Using PBEsol in VASP, I searched for the strain along [0001] under uniaxial stress at which ZnS (R3m) has a minimum direct gap of 2.18 eV, within 0.01 eV. As for the grid, it covers -1.5, -0.75, 0, +0.75 and +1.5 % and nothing in between, since no other settings could be run.

I began at 0 % and got 2.14 eV. Since the value is too low and a single point gives no direction, I tried +0.75 % next, which gives 2.10 eV. The last two results, joined by a straight line, hit the target at roughly -0.75 %. So next is -0.75 %, giving 2.18 eV. That is within tolerance of the target, so the search stops here.